Target: a minimum direct gap of 2.61 eV for Ta2O5 (Pmm2), within 0.01 eV, set by biaxial strain in the (001) plane. Runs use LDA in VASP. The choice of setting is restricted to -1.6, -0.8, 0, +0.8 and +1.6 %.

The first run, at 0 %, gives 2.58 eV. The value is too low. With only one run, the direction is unknown, so -1.6 % is tried next and gives 2.64 eV.

A straight line through the last two runs reaches the target at about -0.80 %. The nearest available setting, -0.8 %, gives 2.61 eV. The result is within the tolerance, so the search stops here, after three runs.

All runs described above, in order of execution:

```
strain (%)  minimum direct gap (eV)
0                              2.58
-1.6                           2.64
-0.8                           2.61
```